## Tuning the mean nearest-neighbour distance of Pt2SiGe (Pmma) by biaxial strain in the (001) plane

To find the biaxial strain in the (001) plane that brings the mean nearest-neighbour distance of Pt2SiGe (Pmma) to 2.469 Å (within 0.003 Å), a series of PBEsol calculations was run in VASP. Only the following settings can be checked: -2, -1, 0, +1 and +2 %.

The first run, at 0 %, gives 2.483 Å. That is too high, and one run does not show which way to go. A second run at +2 % gives 2.457 Å. A straight line through the last two runs reaches the target at about +1.1 %. The nearest available setting is +1 %, which gives 2.468 Å. That is within tolerance of the target, so the search stops here.